Which of 11 crystals of space group R3m has a density of 4.78 g/cm³, within 0.20 g/cm³? The density is calculated with MACE-MPA-0 in MACE, one candidate at a time.

Known mean atomic masses of the candidates:

| candidate | mean atomic mass (u) |
|---|---|
| MgHfTiPbO6 | 55.4 |
| AlInAsP | 61.9 |
| LaLuBiAs | 149.4 |
| Li2CdGe2Sn | 65.0 |
| Mg2ZnBeTe4 | 79.2 |
| NbVCS | 47.0 |
| Mg5Se2S3 | 37.6 |
| AlIn3Sb3As | 101.5 |
| Mg4CdS5 | 37.0 |
| DyTlTeSe | 143.4 |
| Zn5CdS6 | 52.6 |

The choice is guided by earlier results for crystals of space group R3m: where the mean atomic mass is higher, the density is mostly higher as well. Calculated first, Zn5CdS6 has a density of 4.13 g/cm³. That is too low, so a crystal with a higher mean atomic mass is next: Li2CdGe2Sn, at 65.0 u. It gives 5.01 g/cm³. A straight line through the last two results puts the target at a mean atomic mass of about 61.8 u. Of those left, AlInAsP comes nearest (61.9 u) and gives 4.16 g/cm³. After three runs, the search stops without a result. The results so far and the rule behind the search put the mean atomic mass of the wanted crystal between 61.9 u and 65.0 u. No untried candidate lies in that range. The closest result was Li2CdGe2Sn, with 5.01 g/cm³.